This search goes through 13 crystals of space group P6/mmm looking for a volume per atom of 24.61 Å³ (tolerance 1.00 Å³). Each candidate is calculated on its own, using PBE in the unnamed code. The mean atomic mass of each candidate is already known:

| candidate | mean atomic mass (u) |
|---|---|
| PtH2 | 65.70 |
| B5O | 11.67 |
| MgBe2SeS2 | 30.90 |
| Ba | 137.33 |
| Mg2H3 | 10.33 |
| ZnCd2Se3 | 87.85 |
| Be3CdO4 | 25.43 |
| Tl2Pb | 205.32 |
| Ba2BCl | 80.23 |
| BAs5 | 64.24 |
| La3O | 108.18 |
| SrAl3O2 | 33.43 |
| Ti3Al2 | 39.51 |

Among crystals of space group P6/mmm, a higher mean atomic mass mostly goes with a larger volume per atom in earlier results. We use that to guide the choice.

Starting with Tl2Pb: 31.85 Å³. The last result is above the target, so the search moves to a lower mean atomic mass. La3O, with 108.18 u, gives 26.46 Å³. A straight line through the last two results puts the target at a mean atomic mass of about 74.84 u. Of those left, Ba2BCl (80.23 u) is closest, and it gives 36.21 Å³. The result for Ba2BCl goes against the guide, so there is more at play than mean atomic mass. We keep going. Since the value exceeds the target, the next candidate is Ti3Al2, whose mean atomic mass is lower at 39.51 u. Its result is 23.72 Å³. That matches 24.61 Å³ within the tolerance, so this is our crystal.